The question for GaP (zinc blende) is at which share of P replaced by Sb its transverse speed of sound reaches 3.108 km/s, within 0.060 km/s. We are answering it with PBEsol calculations in VASP. Only 0, 25, 50, 75 and 100 % are open to us as settings for the runs.

First up is the run at 50 %, which gives 2.773 km/s.
That is too low, and one run doesn't tell us which way to go, so we tried 100 % next. It gives 2.350 km/s.
From the last two points, a straight line hits the target at roughly 10 %. The closest setting on offer is 0 %, with a result of 3.573 km/s.
The target sits between the values at 0 % and 50 %. A run at 25 %, between those two, gives 3.117 km/s.
This is close enough to the target of 3.108 km/s, and we stop after four runs.